Tuning the density of Al2O3 (C2/m) through the biaxial strain in the (001) plane

To find the biaxial strain in the (001) plane for which the density of Al2O3 (C2/m) equals 3.724 g/cm³ within 0.007 g/cm³, we run a series of SevenNet-0+D3(BJ) calculations in SevenNet. The choice is restricted to the settings -3, -2, -1 and 0 %, since runs are possible at these values only.

We start at 0 %, which gives 3.582 g/cm³.

So far the value is too low. Since stretching a crystal usually lowers its density, the next run moves to the side that this points to, with -1 %, and gives 3.632 g/cm³.

A linear estimate from the last two results puts the target near -2.8 %. We therefore run at -3 %, the closest available setting, and obtain 3.728 g/cm³.

With the result inside the tolerance around the target of 3.724 g/cm³, the search is complete.

For reference, every run described above is collected in the following table, in the order it was carried out.

\begin{tabular}{lr}
\hline
strain (\%) & density (g/cm³) \\
\hline
0 & 3.582 \\
-1 & 3.632 \\
-3 & 3.728 \\
\hline
\end{tabular}